Which of 13 niobium vacancies has a defect formation energy of 3.1 eV, within 0.1 eV? The defect formation energy is calculated with PBEsol in GPAW, one candidate at a time. Earlier calculations give the outward shift of the neighbours for every candidate, as listed below.

\begin{tabular}{lrrr}
\hline
candidate & crystal structure & defect & mean outward shift of neighbours (Å) \\
\hline
Nb3Ir & Pm-3n & Nb vacancy, cell of 31 atoms & -0.030 \\
Nb3Ga2 & P4/mbm & Nb vacancy (4-fold site), cell of 29 atoms & -0.133 \\
NbCu3S4 & P-43m & Nb vacancy, cell of 31 atoms & -0.134 \\
NbSiAs & P4/nmm & Nb vacancy, cell of 23 atoms & -0.034 \\
Nb3Rh & Pm-3n & Nb vacancy, cell of 31 atoms & -0.027 \\
NbWC2 & P-6m2 & Nb vacancy, cell of 31 atoms & 0.005 \\
TaNbTe8 & P422 & Nb vacancy, cell of 39 atoms & -0.153 \\
TaNb3C4 & P-6m2 & Nb vacancy (site 1 of 2), cell of 31 atoms & 0.047 \\
NbC & rock salt & Nb vacancy, cell of 31 atoms & 0.010 \\
TaNb2Al9 & Immm & Nb vacancy, cell of 35 atoms & -0.030 \\
NbMoGe4 & Pmc2\_1 & Nb vacancy, cell of 23 atoms & -0.020 \\
Nb2AsC & P6\_3/mmc & Nb vacancy, cell of 31 atoms & -0.024 \\
YNbO4 & P2\_1 & Nb vacancy, cell of 23 atoms & 0.393 \\
\hline
\end{tabular}

Within niobium vacancies, the defect formation energy has mostly been higher where the outward shift of the neighbours is larger, according to earlier results. This rule, limited to niobium vacancies, steers the choice of candidates.

We begin with the Nb vacancy in NbC. Its defect formation energy comes out as 5.2 eV. Because this is too high, we try the Nb vacancy in NbSiAs, which has a smaller outward shift of the neighbours (-0.034 Å), and obtain 3.9 eV. That is too high, so the next candidate has a smaller outward shift of the neighbours: the Nb vacancy in Nb3Ga2, with -0.133 Å. It gives 3.0 eV. This is close enough to 3.1 eV, so this crystal is the answer to the search.